The question is which biaxial strain in the (0001) plane gives HfSnSe3S (P3m1) a density of 6.369 g/cm³, to within 0.020 g/cm³, and it is answered by PBE+D3(BJ) calculations in VASP 6.6.1. Here the available settings are -2, -1, 0, +1 and +2 %, and results exist for no others.

The first run, at 0 %, gives 6.492 g/cm³. We know that stretching a crystal usually lowers its density. With the value so far too high, this tells us to continue with +2 %, and that run yields 6.318 g/cm³. A linear estimate based on the last two runs gives about +1.4 %. The nearest possible setting, +1 %, yields 6.402 g/cm³. The search therefore stops without success. The results for +1 % and +2 %, two neighbouring settings, enclose 6.369 g/cm³, but neither is within the tolerance. We report +1 % as the closest, with 6.402 g/cm³, and note that a straight line between the two results reaches the target at about +1.4 %.